### Exercise: screening crystals of space group P3m1 for a chosen density

In this exercise I search 12 crystals of space group P3m1 for a density of 4.66 g/cm³, within 0.10 g/cm³, calculating one candidate at a time with LDA in SIESTA.

The mean atomic mass is known for all candidates. The table below shows it.

```
candidate  mean atomic mass (u)
Cd4TeSe2S                    96
Bi5SbSe6                    137
HfSi2GeO8                    36
AuBiTe2                     165
Cd2TeSe                     108
InBSb2                       92
Ir2TeSe3                    125
Hf2MoSnS8                    69
ZnGeSe                       72
MgMnTe2                      84
MgHgO2                       64
SiGeSn3C3                    62
```

Among crystals of space group P3m1, earlier results show that a higher mean atomic mass mostly comes with a higher density. So I use the mean atomic mass to decide which candidate to try.

I begin the search with Bi5SbSe6 and obtain 8.00 g/cm³. I need a lower value, so I go to a crystal with a lower mean atomic mass. For ZnGeSe, with 72 u, I get 6.29 g/cm³. The result is above the target. I therefore choose HfSi2GeO8, with a lower mean atomic mass of 36 u, and get 2.92 g/cm³. From a linear estimate through the last two results, I expect the target near a mean atomic mass of 55 u. The closest remaining candidate is SiGeSn3C3, at 62 u. It yields 6.15 g/cm³. At this point I have to report that the search found nothing. From the rule I followed and the results collected, the mean atomic mass of the wanted crystal should lie between 36 u and 62 u. No candidate still on my list has a mean atomic mass in that range. For comparison, the closest result was SiGeSn3C3's, 6.15 g/cm³.